Selecting among films with (001) faces by band gap

Among 8 films with (001) faces, the search looks for one with a band gap of 0.4 eV, within 0.1 eV. Each candidate is calculated separately with r2SCAN in the unnamed plane-wave code. The table below collects the mean nearest-neighbour distance of all candidates, as obtained in earlier calculations.

```
candidate       crystal structure                     film  mean nearest-neighbour distance (Å)
TiCu(001)                       –  12 Å, Ti at the surface                                2.578
LiAgF4(001)                P2_1/c                   12.1 Å                                1.887
CoNiSi4(001)                 C2/m                   12.9 Å                                2.282
Ti3V2Si10(001)                  –   11 Å, V at the surface                                2.464
SiO2(001)                P4_12_12                   15.8 Å                                1.595
TiO2(001)                I4_1/amd                   19.4 Å                                1.932
Ta8Au(001)                 I4/mmm                    5.1 Å                                2.715
AuO(001)                     C2/c                    5.1 Å                                1.960
```

In films with (001) faces, the band gap is mostly smaller when the mean nearest-neighbour distance is larger, as earlier results show. The search uses this trend to pick candidates.

The first candidate is TiCu(001), with a band gap of 0.0 eV. To raise the result, the search moves to a smaller mean nearest-neighbour distance, choosing Ti3V2Si10(001) (2.464 Å). Its result is 0.0 eV. Since the value is below the target, a crystal with a smaller mean nearest-neighbour distance is chosen next. This is CoNiSi4(001), at 2.282 Å, and it gives 0.0 eV. The result lies below the target. Next is AuO(001), whose mean nearest-neighbour distance of 1.960 Å is smaller, and the calculation gives 0.3 eV. This crystal is the one that was looked for, and the search ends after four runs.